Identification of a crystal with a given density from among crystals that contain arsenic

From 11 crystals that contain arsenic, a crystal is to be identified whose density is 4.98 g/cm³, within 0.10 g/cm³. The density is obtained one candidate at a time from MACE-MPA-0 calculations in MACE 0.3.16.

The following table gives the mean atomic mass of all candidates, as known beforehand.

```
candidate	structure	mean atomic mass (u)
Ga2InAs3	C222_1	80
Y2AsPO8	I-42d	34
Zn2AsHO5	P-1	32
BaSrCd4As4	P-3m1	97
CaCoNiAs2	I-4m2	62
AlNiPtAs	Pmn2_1	89
Al5Ga2InSb2As6	Pm	68
Li2AgAs	Cmcm	49
AsP4	I4/mmm	40
Ga5SbAs4	R3m	77
BaCaLaAsO6	F-43m	49
```

Among crystals that contain arsenic, a higher mean atomic mass has in earlier results mostly gone with a higher density, and the search is guided accordingly.

1. The search begins with Ga2InAs3. Its density is calculated to be 5.16 g/cm³.
2. Since the value is too high, a candidate with a lower mean atomic mass is chosen, namely Ga5SbAs4 (77 u). The calculation gives 5.15 g/cm³.
3. As the value exceeds the target, the next candidate should have a lower mean atomic mass. This is Al5Ga2InSb2As6, at 68 u, which gives 4.39 g/cm³.

Since the required mean atomic mass should lie between 68 u and 77 u, as the results and the guiding rule indicate, and since no untried candidate has a mean atomic mass in that interval, the search closes without a result. The closest value found was Ga5SbAs4's, 5.15 g/cm³.